### Searching crystals of space group P2_12_12 for a wanted lattice parameter b

Among 12 crystals of space group P2_12_12, which one reaches a lattice parameter b of 6.61 Å within 0.04 Å? The lattice parameter b is calculated for a single candidate at a time, using PET-OMat-S in UPET.

The mean atomic mass of each candidate is already known and is listed below.

| candidate | mean atomic mass (u) |
|---|---|
| HfNbO4 | 55.9 |
| OsAsP | 98.7 |
| HfVO4 | 48.9 |
| ZrHfO4 | 55.6 |
| SiGeO4 | 27.5 |
| WMoC | 97.3 |
| FeRuSb4 | 107.3 |
| FeSeS | 55.6 |
| ZrTiO4 | 33.8 |
| ZrTiS4 | 44.6 |
| HfSnO4 | 60.2 |
| HfTiO4 | 48.4 |

Among crystals of space group P2_12_12, a higher mean atomic mass has mostly gone together with a larger lattice parameter b in earlier results. This helps us decide which candidate to try.

1. The first candidate is ZrTiS4, and its lattice parameter b comes out as 6.23 Å.
2. Since this falls short, the next candidate should have a higher mean atomic mass. We take HfNbO4, with 55.9 u, and get 5.29 Å.
3. With HfNbO4, the result went away from the target, contrary to the rule of thumb. Clearly the mean atomic mass is not the whole story, but we continue. To bring the result up, we choose FeRuSb4, whose mean atomic mass is higher at 107.3 u. The calculation gives 6.59 Å.

Its value matches the target of 6.61 Å within the tolerance, so this is the crystal the search was meant to find.